# Screening crystals that contain cobalt for a given density

The aim was to find, among 10 crystals that contain cobalt, a crystal whose density is 9.8 g/cm³ to within 0.2 g/cm³. Each candidate was calculated separately using r2SCAN in VASP 6.6.1. Below, the candidates are listed with their mean atomic mass, known in advance.

| candidate | mean atomic mass (u) |
|---|---|
| Zr3CoNi2Si3 (P3m1) | 59.4 |
| Fe2Co2Pd (R3m) | 67.2 |
| Co3Ru2Si10 (I4/mmm) | 44.0 |
| Co3IrMo4 (Pmm2) | 94.1 |
| CoNi3Si8 (P4/mmm) | 38.3 |
| CoNiPt2Si4 (Pm) | 77.5 |
| CoCuAgSn (Pmmm) | 87.3 |
| Al8Co (I4/mmm) | 30.5 |
| CoNiPtSi6 (P3m1) | 53.5 |
| MnFe2Co (P4mm) | 56.4 |

As a guide, earlier results for crystals that contain cobalt suggest that a higher mean atomic mass usually goes with a higher density, and candidates are chosen on that basis. For the first candidate, CoNiPtSi6, the density comes out as 6.5 g/cm³. The value is too low. Moving to a higher mean atomic mass, the next candidate was CoNiPt2Si4, with 77.5 u, and it gave 9.7 g/cm³. With this result, the crystal sought has been found, after two runs.